A lattice thermal conductivity at 300 K of 71.8 W/(m K), within 0.1 W/(m K), was sought for AlAs (zinc blende) by varying the strain along [111] under uniaxial stress. All runs were performed with PBEsol in VASP 6.6.1. Runs are restricted to the settings -3, -2, -1 and 0 %.

At 0 %, the first calculation yielded 74.4 W/(m K). Since the first run, at the outermost setting, gave too high a value, only one direction was left open. Accordingly, −1 % was examined next, and 74.3 W/(m K) was obtained. Since the last step approached the target without reaching it, the setting was moved further, to −3 %, yielding 71.8 W/(m K). The target of 71.8 W/(m K) was thus met within the tolerance, and no further runs were made.

All runs are summarized below in chronological order.

| strain (%) | lattice thermal conductivity at 300 K (W/(m K)) |
|---|---|
| 0 | 74.4 |
| −1 | 74.3 |
| −3 | 71.8 |